This exercise finds the biaxial strain in the (001) plane giving ScRu (CsCl type) a volume per atom of 16.859 Å³, within 0.030 Å³. All runs are PBE calculations in Quantum ESPRESSO 7.5. Only the settings -1.5, -0.75, 0, +0.75 and +1.5 % are available for runs.

The first run, at 0 %, gives 16.554 Å³. So far the result is too low. We know that stretching a crystal usually gives it more volume. This points to +1.5 % as the next setting, which gives 16.873 Å³.

The value is close enough to the target, so the search ends after two runs. Interpolated between the runs, 16.859 Å³ corresponds to about +1.434 %.